In search of the right biaxial strain in the (010) plane: the volume per atom of TaNbP2 (Imm2)

Calculations with PBE, performed in VASP 6.6.1, are used to locate the biaxial strain in the (010) plane at which TaNbP2 (Imm2) has a volume per atom of 16.38 Å³, within 0.04 Å³. Within this study, a crystal can be computed at -2.4, -1.2, 0, +1.2 and +2.4 % only.

At 0 %, the starting point, the calculation returns 15.93 Å³. It is well established that stretching a crystal usually gives it more volume. As the current result was too low, the setting +2.4 % was the sensible next choice, and it returned 16.38 Å³. The result falls within the tolerance, which concludes the search.